I wanted to know at which biaxial strain in the (0001) plane the mean nearest-neighbour distance of Ti2AlN (P6_3/mmc) would come to 2.2511 Å, within 0.0007 Å. This was worked out with PBEsol calculations in the unnamed code. For this question, the available settings were -0.5, 0, +0.5 and +1 %, and each run used one of these values.

At 0 %, the first calculation gave 2.2497 Å.
At this point the value was too low. From physics, stretching a crystal usually moves its atoms apart. Following this, +1 % was run next and gave 2.2566 Å.
The results at 0 % and +1 % were on either side of the target, so a run was made at +0.5 % in between. It gave 2.2531 Å.
In the end no available setting worked. The target, 2.2511 Å, was between the values from 0 % and +0.5 %, and both missed the tolerance. The best of these was 0 % at 2.2497 Å. A linear fit between the two results suggested about +0.21 %.

All the runs described above are listed in the table below, in the order in which they were carried out.

| strain (%) | mean nearest-neighbour distance (Å) |
|---|---|
| 0 | 2.2497 |
| 1 | 2.2566 |
| 0.5 | 2.2531 |